## Tuning the lattice parameter b of TiGeO4 (Cmmm) by pressure

At which pressure does the lattice parameter b of TiGeO4 (Cmmm) come to 6.33 Å, within 0.01 Å? We answer this with calculations using rigid-ion Morse in LAMMPS 22 Jul 2025. The setup permits runs at 0, 2.5, 5 and 7.5 GPa. No intermediate or further settings enter the calculation.

Starting at 0 GPa, we find 6.40 Å. So far the value is too high. We know that pressure usually shortens the lattice parameters. The next run therefore uses 5 GPa and returns 6.36 Å. A straight line through the last two runs reaches the target at about 8.8 GPa. The nearest available setting is 7.5 GPa, and it gives 6.33 Å. That meets the tolerance, so no further run is needed.